This entry documents a search for the biaxial strain in the (100) plane at which Ni2Ge (Pnma) attains a strain normal to the plane of −0.66 % (tolerance 0.10 %), using PET-MAD-S 1.6 in UPET 0.3.1. Results exist for the settings -1, -0.5, +0.5 and +1 % only. Intermediate settings were not computed.

At +1 %, the initial calculation yields −1.28 %. As a crystal that is stretched in a plane usually gets thinner across it, and the value obtained so far was too low, the search continued with −0.5 %. The result was 0.82 %. A linear estimate from the last two results places the target near +0.56 %. The closest setting, +0.5 %, gives −0.68 %. As the result falls within the tolerance, the search is complete.